Locating a target value of defect formation energy among oxygen vacancies

The aim of this search is to identify, among 11 oxygen vacancies, one whose defect formation energy equals 5.8 eV to within 0.1 eV. Each candidate was calculated individually with VASP at the PBE level. The maximum shift of a host atom of each candidate, as known from earlier calculations, is listed in the table below.

```
candidate  crystal structure                                                                               defect  max. shift of a host atom (Å)
ScTaO4                  Cmmm                                  O vacancy (next to 2 Sc and 1 Ta), cell of 23 atoms                           0.17
Mg2ZnCdO4                 Cm                                            O vacancy (site 6 of 8), cell of 31 atoms                           0.64
AlGaO3                  C2/m                                  O vacancy (next to 2 Al and 1 Ga), cell of 29 atoms                           0.15
Sr2PdO3                 Immm  O vacancy (next to 1 Pd), +3.6% biaxial strain in the (001) plane, cell of 29 atoms                           0.25
TiSi3O8                 C2/m                                            O vacancy (site 3 of 3), cell of 35 atoms                           0.07
Zr3HfO8                 Immm                                            O vacancy (site 3 of 3), cell of 23 atoms                           0.05
Li2CO3                  C2/c                                            O vacancy (3-fold site), cell of 35 atoms                           0.24
Ta2O5                   Pbam                                            O vacancy (site 3 of 3), cell of 27 atoms                           0.48
K6Si2O7               P2_1/c                                            O vacancy (site 2 of 4), cell of 29 atoms                           0.15
ZnCr2O4             I4_1/amd                                                          O vacancy, cell of 27 atoms                           0.37
Y4AsClO4                P2/m                                            O vacancy (site 2 of 2), cell of 29 atoms                           0.08
```

The choice of the next candidate draws on earlier results for oxygen vacancies, in which a larger maximum shift of a host atom was mostly accompanied by a lower defect formation energy.

The first candidate is the O vacancy in ZnCr2O4, for which the defect formation energy comes out at 4.5 eV.

The result is under the target, so we moved to the O vacancy in AlGaO3, a crystal with a smaller maximum shift of a host atom (0.15 Å). Its value is 5.9 eV.

This is the crystal sought, identified after two runs.